Calculations with PBEsol, performed in GPAW 26.7.0, were used to establish at which strain along [010] under uniaxial stress the volume per atom of Si4GeC (Imm2) came to 17.04 Å³ within a tolerance of 0.01 Å³. Only the settings 0, +0.8, +1.6 and +2.4 % were accessible to the calculations.

Starting at +2.4 %, the calculation gave a value of 17.10 Å³. The current value was too high, and because stretching a crystal usually gives it more volume, the search turned to the side this implied. At +0.8 % the result was 16.97 Å³. A linear estimate from the last two runs placed the target near +1.66 %. The run was made at the closest available setting, +1.6 %, and gave 17.04 Å³. This value satisfied the tolerance set for the target, and the search finished after three runs in total.